A target band gap among crystals of space group Ima2

Which of 8 crystals of space group Ima2 has a band gap of 1.19 eV, within 0.20 eV? To find out, we run PBE+D3(BJ) calculations in VASP, one candidate per run.

We can write down the volume per atom for each candidate, since earlier calculations already give it:

| candidate | volume per atom (Å³) |
|---|---|
| GeSeS | 26.9 |
| SiPI | 28.9 |
| SiPBr | 26.2 |
| SiPCl | 24.8 |
| BeIBr | 30.4 |
| BeBrCl | 24.4 |
| BeBrF | 21.5 |
| SiSeS | 25.5 |

Here is what guides the choice: among crystals of space group Ima2, a larger volume per atom mostly goes with a smaller band gap, going by earlier results.

We start with BeBrF, whose band gap comes out as 5.24 eV. The result exceeds the target, and the search turns to a larger volume per atom. The choice is GeSeS, at 26.9 Å³, which yields 1.12 eV. So the search is over, since this crystal is the one being looked for.